In search of the right biaxial strain in the (001) plane: the volume per atom of Nb3Al (Pm-3n)

Using PBEsol in GPAW, I looked for the biaxial strain in the (001) plane at which the volume per atom of Nb3Al (Pm-3n) equals 16.811 Å³ to within 0.030 Å³. Only the following settings could be computed: -3, -2, -1 and 0 %.

The first calculation, at 0 %, comes out at 16.958 Å³.

So far the value was too high. It is well established that stretching a crystal usually gives it more volume, so the next setting to try was -1 %, and it gave 16.823 Å³.

That result lies within the tolerance, so two runs were all it took.